Take Cu2AgSn (Pm). Which strain along [001] under uniaxial stress gives it a density of 9.23 g/cm³, to within 0.01 g/cm³? We'll find out by running r2SCAN in VASP. The choices are 0, +1.2, +2.4 and +3.6 %. Those are the only settings we can run.

Let's begin at 0 %. We get 9.30 g/cm³.

Our value is too high. Because stretching a crystal usually lowers its density, the next step is +1.2 %. It gives 9.27 g/cm³.

Draw a straight line through the last two runs. It hits the target at about +2.8 %. The nearest setting we can use is +2.4 %. There we get 9.23 g/cm³.

That is inside the tolerance. We end the search after three runs.